We used UPET with PET-MAD-S 1.6+D3(BJ) to work out which biaxial strain in its plane gave CdI2 (single layer) a film height of 3.420 Å, allowing 0.004 Å either way. Only the settings -0.8, 0, +0.8 and +1.6 % are admissible for the calculations.

At +1.6 %, the starting point, the calculation gave 3.393 Å. That first run, at the outermost setting, gave a value that was too low. Nothing lay past it, so we went the other way to 0 %, and the result was 3.450 Å. Going by a straight line through the two latest results, the target sat at roughly +0.84 %. The closest setting on offer was +0.8 %, which came out at 3.421 Å. That was within the tolerance, so we stopped there.